Which of 10 crystals that contain palladium has a basal-plane product of resistivity and mean free path of 7.38 ×10⁻¹⁶ Ω m², within 0.20 ×10⁻¹⁶ Ω m²? To answer this, the basal-plane product of resistivity and mean free path is calculated candidate by candidate at the PBEsol level using Quantum ESPRESSO 7.5.

For each candidate, the Fermi velocity is already available from earlier calculations and is reported below.

```
candidate             mean Fermi velocity (×10⁵ m/s)
Pd2Si (antifluorite)                            5.61
NbPd3 (I4/mmm)                                  4.59
Co3Pd (P4/mmm)                                  3.09
CdPd (WC type)                                  7.77
HgPd (P4/mmm)                                   9.82
CoPd (P4/mmm)                                   3.33
CoPd (WC type)                                  3.42
CuPd2Sb (P3m1)                                  5.21
Hf2Pd (I4/mmm)                                  4.90
CuAuPd2 (P3m1)                                  4.21
```

Earlier results for crystals that contain palladium indicate that those with a higher Fermi velocity mostly also have a larger basal-plane product of resistivity and mean free path, and this trend guides the choice of candidates.

The search starts with Co3Pd, yielding 5.35 ×10⁻¹⁶ Ω m². With the value too low, a higher Fermi velocity is sought, and NbPd3 (4.59 ×10⁵ m/s) is selected. It returns 11.71 ×10⁻¹⁶ Ω m². A straight line through the last two results places the target at a Fermi velocity of about 3.57 ×10⁵ m/s. Of the remaining candidates, CoPd (WC type) (3.42 ×10⁵ m/s) comes closest and gives 6.63 ×10⁻¹⁶ Ω m². Since the result lies below the target, the next candidate should have a higher Fermi velocity. The choice is CuAuPd2 (4.21 ×10⁵ m/s), giving 7.21 ×10⁻¹⁶ Ω m². This crystal therefore meets the criterion of 7.38 ×10⁻¹⁶ Ω m², and the search concludes after four runs.